Using VASP 6.6.1 and PBE, we search for the thickness of a film with (110) faces at which InAs (zinc blende) reaches a band gap of 0.34 eV within 0.06 eV. Calculations are available only at the following settings: 4.4, 8.7, 13.1 and 17.5 Å.

We begin at 8.7 Å and obtain 0.78 eV.

So far the value is above the target. A second point at 17.5 Å gives 0.32 eV.

We have reached the target of 0.34 eV within the tolerance, so we stop.